Among 11 crystals of space group P4/mmm, the aim is one with a formation energy of −2.8770 eV/atom, give or take 0.1000 eV/atom. The formation energy is calculated with PBE in the unnamed code for one candidate after another. For every candidate, the mean nearest-neighbour distance is known from previous calculations:

\begin{tabular}{lr}
\hline
candidate & mean nearest-neighbour distance (Å) \\
\hline
Al2Os6C & 2.33 \\
MnCoNi6 & 2.49 \\
ZrTiPb2O6 & 2.16 \\
K6BiAs & 3.64 \\
CaHf2PbO6 & 2.24 \\
Ba3Ti2TaO9 & 2.17 \\
ScPb2SbO6 & 2.18 \\
La2MnAlO6 & 2.07 \\
Cs2ZrBr2F4 & 2.63 \\
Ba2TiMnO6 & 2.14 \\
Sr2TiSnO6 & 2.14 \\
\hline
\end{tabular}

Guided by earlier results for crystals of space group P4/mmm, the search relies on the finding that those with a larger mean nearest-neighbour distance mostly show a higher formation energy.

To begin, Sr2TiSnO6 is calculated. Its formation energy is −2.6362 eV/atom. Above the target, then. Next in line is La2MnAlO6, chosen for its smaller mean nearest-neighbour distance of 2.07 Å, and it gives −2.9046 eV/atom. This is the crystal the search was looking for, found after two runs.